We ask what biaxial strain in the (110) plane brings the minimum direct gap of Mg2GeO4 (spinel) to 5.18 eV, allowing a deviation of 0.02 eV. The answer is sought through calculations with HSE06@PBE in GPAW 26.7.0. All structures had first been relaxed with PBEsol, and the present calculations were carried out on these relaxed structures. Only the settings -1, 0, +1 and +2 % are open to calculation, which means that the value in question has to be located within this fixed set.

A first calculation at +2 % yields 4.77 eV.
The search began at an end of the available settings, where the result proved too low. With every remaining option on the opposite side, the natural next step was 0 %, and it produced 5.14 eV.
Moving on in the same direction, as the last step did not go far enough, we reach −1 %, where the calculation gives 5.18 eV.
The result falls within the tolerance of the target, and the search is complete after three runs.